The aim of this numerical experiment is to find the share of Os replaced by Be at which the density of Ti2MnOs (Heusler) reaches 7.631 g/cm³, within 0.200 g/cm³, using PET-OMat-S calculations in UPET 0.3.1. Runs are available at 0, 25, 50, 75 and 100 % and at no other setting.

The first run, at 0 %, gives 10.013 g/cm³. The extreme setting used in the first run produced a value that was too high, which leaves only one side of the range open. The run with 50 % follows and gives 7.631 g/cm³. The result therefore agrees with the target of 7.631 g/cm³ within the tolerance, and no further runs are needed.